### Biaxial strain in the (111) plane required for a given band gap of AlP (zinc blende)

Target: a band gap of 2.209 eV for AlP (zinc blende), within 0.020 eV. Variable: biaxial strain in the (111) plane. Method: MGGAC in VASP. Structural relaxation was done in advance, with r2SCAN. The available settings are restricted to -2.4, -1.6, -0.8 and 0 %.

Run 1 is made at 0 %. Result: 2.386 eV. Because the starting setting lies at the edge of the range and its result is too high, the remaining settings all lie on one side. Of these, -1.6 % is run next and yields 2.243 eV. The value approached the target but did not reach it. The next setting, -2.4 %, lies further on and gives 2.151 eV. The search stops here without success. 2.209 eV falls between the results for -2.4 % and -1.6 %, which are adjacent settings, and neither comes within the tolerance. The nearest value, 2.243 eV, belongs to -1.6 %. Interpolating linearly gives about -1.90 % for the target.